Picking a crystal by its Debye temperature from crystals that contain titanium

Our task is to find, among 12 crystals that contain titanium, a crystal whose Debye temperature is 332 K, within 10 K. We use SevenNet-l3i5 in SevenNet 0.13.0 and calculate one candidate after another.

Here is the volume per atom for each candidate, as found in earlier calculations:

```
candidate,volume per atom (Å³)
HfTiCO (R3m),11.534
Ti3Ni2 (P-3m1),15.611
TiV3N4 (Pm-3m),9.012
Ti2SnPb3O9 (P-3m1),13.174
ZrHfTi2Si8 (Pm),15.500
HfTiN2 (C2/m),10.791
TiCoRuSi6 (Imm2),14.588
Ba4ZrTiSn2O12 (I4/mmm),14.428
TiCo6Si6 (P6/mmm),11.765
Ti4C3N (Pm-3m),10.104
Mg2TiGeO6 (C2/m),9.739
Mg2TiGeO6 (R3),10.329
```

We can use a trend seen in earlier results for crystals that contain titanium. Those with a larger volume per atom mostly have a lower Debye temperature, which tells us where to look. Our first candidate, TiCo6Si6, gives 554 K. We are above the target, which points to a larger volume per atom. The next candidate is ZrHfTi2Si8, with a volume per atom of 15.500 Å³, and it gives 492 K. That is too high, so next we try a crystal with a larger volume per atom: Ti3Ni2, whose volume per atom is 15.611 Å³. It gives 280 K. Here the search comes to an end without a hit. To see why, look at the range: based on what we have computed and the rule behind the search, the volume per atom should sit between 15.500 Å³ and 15.611 Å³. Every candidate still left lies outside it. Of the crystals we did compute, Ti3Ni2 came closest, with 280 K.